## The band gap of crystals of space group I-4m2 that contain oxygen: a search for a set value

We look for a band gap of 1.593 eV, within 0.100 eV, among 9 crystals of space group I-4m2 that contain oxygen. Each candidate is calculated separately. The method is MS2, the program VASP. The atomic positions and cells had been relaxed with PBEsol before these runs.

The mean atomic mass is already known for every candidate. The table lists it.

| candidate | mean atomic mass (u) |
|---|---|
| ZrHfSi2O8 | 37.8 |
| LaEuV2O8 | 43.4 |
| BaCaCu4O4 | 49.6 |
| BaSrCu4O4 | 54.3 |
| BaCu4PbO4 | 66.3 |
| HfSi2SnO8 | 40.1 |
| HfTiSi2O8 | 34.2 |
| LaEuVPO8 | 41.7 |
| HfSi2GeO8 | 36.3 |

Earlier results hold a useful hint for crystals of space group I-4m2 that contain oxygen. Those with a higher mean atomic mass tend to have a smaller band gap. So the mean atomic mass guides the search.

The first candidate is ZrHfSi2O8. Its band gap comes out as 5.199 eV. The result is too high. A crystal with a higher mean atomic mass should help. We choose BaSrCu4O4, at 54.3 u, and get 1.626 eV. This crystal meets the target of 1.593 eV. The search ends after two runs.